I look among 10 crystals of space group Pnnm that contain oxygen for one with a volume per atom of 9.6 Å³, to within 0.2 Å³. Each candidate is calculated in turn with PBE+U in VASP. I already have the mean atomic mass for each of them:

```
candidate   mean atomic mass (u)
Na2LiVO3                    21.7
Rb2Co6O7                    42.4
Al2Ni3O6                    29.6
Mg2CoB2O6                   20.5
Na4Al2CoO6                  23.1
Cs3TmFe2O6                  64.6
K2Zn4Co2O7                  38.0
LiVCu2O3                    33.3
Al2Fe3O6                    28.9
Mn2CoB2O6                   26.0
```

Earlier results for crystals of space group Pnnm that contain oxygen show that those with a higher mean atomic mass mostly have a larger volume per atom. I use this to choose the next candidate.

1. Run 1 is LiVCu2O3, giving 12.0 Å³.
2. Above target, so I go to Na4Al2CoO6, with a lower mean atomic mass of 23.1 u, and get 15.2 Å³.
3. The result for Na4Al2CoO6 moved away from the target, against the rule of thumb, so mean atomic mass is not all that counts. I carry on. Since the value is too high, I pick Mg2CoB2O6, whose mean atomic mass is lower at 20.5 u. Result: 9.6 Å³.

This is the crystal I was looking for, and the search ends after three runs.